## Search among crystals of the CdI2 type for a target Fermi velocity

Sought: one of 9 crystals of the CdI2 type with a Fermi velocity of 4.015 ×10⁵ m/s, within 0.090 ×10⁵ m/s. Candidates are calculated one at a time with r2SCAN+D3(BJ) in the unnamed plane-wave code.

For all candidates the mean atomic mass is known and listed below.

```
candidate  mean atomic mass (u)
TaO2                         71
NiS2                         41
PdSe2                        88
SiTe2                        94
TaS2                         82
VS2                          38
TiSe2                        69
NiSe2                        72
HfTe2                       145
```

Among crystals of the CdI2 type, those with a higher mean atomic mass have mostly had a higher Fermi velocity in earlier results, and the search uses this. For NiSe2, the first candidate, the Fermi velocity is 4.900 ×10⁵ m/s. This is too high, so the next candidate has a lower mean atomic mass: NiS2, with 41 u. It gives 3.978 ×10⁵ m/s. The result is within the tolerance. This crystal is the one sought, found after two runs.